Search over biaxial strain in the (0001) plane for a specified mean nearest-neighbour distance of ScGaN2 (P3m1)

This entry records a search for the biaxial strain in the (0001) plane at which ScGaN2 (P3m1) has a mean nearest-neighbour distance of 1.993 Å, to within 0.001 Å. All runs use PBEsol in Quantum ESPRESSO. It should be recorded that runs were possible at -2, -1, 0, +1 and +2 % and at no other settings.

The first run, at 0 %, gave 1.984 Å.

It is known that stretching a crystal usually moves its atoms apart. As the present value is too low, the search moved to +1 %, which gave 1.989 Å.

A straight line through the last two runs reaches the target at about +1.8 %. The nearest available setting, +2 %, gave 1.993 Å.

With 1.993 Å at +2 %, the target of 1.993 Å is met. The search is complete after three runs.